Which of 11 crystals that contain lanthanum has a maximum zone-centre phonon frequency without LO shift of 774.14 cm⁻¹, to within 20.00 cm⁻¹? We calculate the maximum zone-centre phonon frequency without LO shift for one candidate at a time, using SevenNet-0 in SevenNet 0.13.0. We begin with the mean atomic mass, already known for each candidate and collected in the table.

| candidate | structure | mean atomic mass (u) |
|---|---|---|
| LaLuSc2O6 | P-3m1 | 50 |
| LaYAl2O6 | Imm2 | 38 |
| La2FeMoSi2 | P-4m2 | 81 |
| KLaSn2O6 | P4/mmm | 51 |
| La4GaCuO8 | C2/m | 58 |
| LaErAsP | R3m | 103 |
| LaAl3Hg | I4mm | 84 |
| KLaTi2O6 | I-42m | 37 |
| Sr2LaTaO6 | Pmm2 | 59 |
| LaGaHg | P-6m2 | 136 |
| LaCrO3 | P6_3/mmc | 48 |

Earlier results for crystals that contain lanthanum show that mean atomic mass and maximum zone-centre phonon frequency without LO shift mostly move in opposite directions, so that a higher mean atomic mass tends to go with a smaller value of maximum zone-centre phonon frequency without LO shift. We use this to guide the choice among the candidates.

1. First we calculate LaYAl2O6 and obtain a maximum zone-centre phonon frequency without LO shift of 724.95 cm⁻¹.
2. This is too low, so we turn to a crystal with a lower mean atomic mass: KLaTi2O6, whose mean atomic mass is 37 u. It gives 764.68 cm⁻¹.

We have therefore found the crystal we were looking for, after two runs in total.